To find a crystal among 14 crystals that contain barium with a formation energy of -1.775 eV/atom (within 0.070 eV/atom), candidates were calculated one after another at the r2SCAN level using the unnamed code. Each candidate's mean atomic mass, known in advance, is listed below.

| candidate | mean atomic mass (u) |
|---|---|
| Ba2In2O5 (Ima2) | 64.9 |
| BaCu3O4 (Cmmm) | 49.0 |
| BaHfCr2O7 (Imma) | 48.3 |
| Ba2ZrTiO6 (P4/mmm) | 51.0 |
| BaSr2CaSb2O (I4mm) | 87.5 |
| Ba4PbO5 (I4/m) | 83.7 |
| BaSrBiCl (P4/mmm) | 117.3 |
| Ba2LaTaO6 (C2/m) | 69.1 |
| BaSr2V3O9 (P-3m1) | 40.6 |
| Ba2YSbO6 (Fm-3m) | 58.1 |
| BaLiF3 (cubic perovskite) | 40.3 |
| Ba3HfTi2O9 (P4mm) | 55.3 |
| Ba2Al3InO8 (P3) | 42.7 |
| BaSnO3 (R-3c) | 60.8 |

Among crystals that contain barium, a higher mean atomic mass has mostly gone with a higher formation energy in earlier results, and the choice of candidates is guided by this.

For the first candidate, Ba2In2O5, the calculation gives -2.318 eV/atom.

As the result is too low, Ba4PbO5 was taken next because of its higher mean atomic mass, 83.7 u, and it gives -2.431 eV/atom.

This result for Ba4PbO5 goes against the rule of thumb, moving away from the target, and so the mean atomic mass cannot be all that matters. As the result is too low, BaSrBiCl was taken next because of its higher mean atomic mass, 117.3 u, and it gives -1.757 eV/atom.

The search therefore ends with this crystal, which is the one that was sought.